## Tuning the lattice parameter c of YAl5N6 (P-3m1) by pressure

The question is which pressure brings the lattice parameter c of YAl5N6 (P-3m1) to 14.52 Å, with a tolerance of 0.01 Å. It is answered with PBEsol calculations in VASP 6.6.1. No runs can be made at settings other than 0, 4, 8 and 12 GPa.

Starting at 0 GPa, the result is 14.56 Å.

The next run uses 8 GPa and gives 14.42 Å. It was chosen because the value so far is too high and pressure usually shortens the lattice parameters.

Fitting a straight line to the last two results puts the target near 2.3 GPa. The run is made at 4 GPa, the nearest available setting, giving 14.49 Å.

Between 0 GPa and 4 GPa no further setting is available, and the target of 14.52 Å falls between their results. Neither is close enough. 4 GPa comes nearest with 14.49 Å. A linear estimate puts the target at roughly 2.3 GPa.